We look for the pressure that brings the mean nearest-neighbour distance of Hf4Nb (P-3m1) to 2.937 Å, allowing a tolerance of 0.001 Å. The calculations use LDA in GPAW. Since calculations could be done at 0, 0.5, 1, 1.5 and 2 GPa only, the question must be answered among these values.

At 0 GPa, the starting point, the result is 2.950 Å.

With the value too high, the relevant fact is that pressure usually brings the atoms closer together. Accordingly the next run uses 1 GPa, giving 2.943 Å.

Fitting a straight line to the last two runs puts the target at about 1.86 GPa. We take 2 GPa, as close as we can get, and find 2.937 Å.

That is close enough to 2.937 Å, and the search stops after three runs.